A search through crystals of space group P-1 for a given volume per atom

This search covers 12 crystals of space group P-1. The goal is a volume per atom of 16.9 Å³, within 0.8 Å³. Candidates are calculated one at a time with PBEsol in VASP 6.6.1.

The mean atomic mass is already known for each candidate. The table lists it.

| candidate | mean atomic mass (u) |
|---|---|
| Nb | 93 |
| Al2Cu | 39 |
| BeH2 | 4 |
| Na | 23 |
| In2Se3 | 93 |
| Al | 27 |
| B | 11 |
| Al2Ru | 52 |
| MgH2 | 9 |
| Pt | 195 |
| ScAl3N4 | 23 |
| TiTe2 | 101 |

Earlier data on crystals of space group P-1 help here. In these, the volume per atom is mostly larger where the mean atomic mass is higher. This tells us which candidate to try. We begin with Al2Cu, which gives 14.3 Å³. Too low. We move to a higher mean atomic mass and choose Al2Ru (52 u). The result is 13.7 Å³. Against the rule of thumb, Al2Ru moved the result away from the target. So the mean atomic mass does not explain everything. The search continues. We are below the target. Next is Nb, with a higher mean atomic mass of 93 u. Its result is 17.5 Å³. The value agrees with 16.9 Å³ within the tolerance. So this crystal is the one we wanted.